Calculations with LDA in the unnamed code, carried out for one candidate at a time, are used to find which of 8 crystals of space group I4/mcm has a maximum zone-centre phonon frequency without LO shift of 387.43 cm⁻¹ within 20.00 cm⁻¹.

Values of mean nearest-neighbour distance for the candidates, obtained in earlier calculations, are collected in the table below.

| candidate | mean nearest-neighbour distance (Å) |
|---|---|
| Ba3TiO5 | 2.190 |
| Ba3HfO5 | 2.257 |
| Ta2Si | 2.570 |
| Li2Au | 2.631 |
| Ba3VO5 | 2.168 |
| Ba3GeO5 | 2.157 |
| AuPb2 | 2.980 |
| Cd2Au | 2.789 |

Earlier results for crystals of space group I4/mcm show that those with a larger mean nearest-neighbour distance mostly have a lower maximum zone-centre phonon frequency without LO shift. This trend guides the choice of candidates.

The search begins with AuPb2, whose maximum zone-centre phonon frequency without LO shift comes out as 140.59 cm⁻¹. A result below the target calls for a crystal with a smaller mean nearest-neighbour distance. The next candidate, Li2Au (2.631 Å), gives 379.48 cm⁻¹. This crystal thus meets the target of 387.43 cm⁻¹ within the tolerance and ends the search after two runs.